Targeting a specified minimum direct gap in PbS (rock salt) through control of pressure

At what pressure does PbS (rock salt) attain a minimum direct gap of 0.49 eV, to within 0.01 eV? Calculations with r2SCAN in GPAW are used to answer this. Calculations are available only at the following settings: 0, 1, 2 and 3 GPa.

The initial setting is 1 GPa. This gives 0.57 eV. The value is too high. Since one run alone does not indicate the direction, a further calculation is performed at 0 GPa. It yields 0.63 eV. A linear estimate from the two latest runs gives approximately 2.3 GPa. The nearest available setting is 2 GPa, where the result is 0.51 eV. The previous step went the right way without going far enough. A run at 3 GPa, beyond it, yields 0.45 eV. Although 0.49 eV lies between the results for 2 GPa and 3 GPa, which are adjacent among the available settings, neither result falls within the tolerance. Of the two, 2 GPa comes closest, with 0.51 eV. Interpolating linearly gives an estimate of about 2.3 GPa.